This search targets a band gap of 1.33 eV, within 0.01 eV, for ZnCd3Se4 (P3m1). The variable is the shear strain between [11-20] and [1-100], and HSE06@PBE calculations in GPAW supply each value. Before these calculations, the crystal structures had been relaxed with PBE. Only the settings 0, +1.5, +3 and +4.5 % enter the calculations, so the answer must come from among them.

A first run at 0 % returns 1.35 eV. With the first run at the edge of the range and its value too high, every remaining candidate lies on one side. The search turns to +3 % and obtains 1.30 eV. From the last two runs, a linear estimate gives about +1.2 %. The nearest setting we can use is +1.5 %, which yields 1.33 eV. This is within the tolerance of the target value, so the search ends.

The next table sets out each of these runs in the order in which they were performed.

```
strain (%)  band gap (eV)
0                    1.35
3                    1.30
1.5                  1.33
```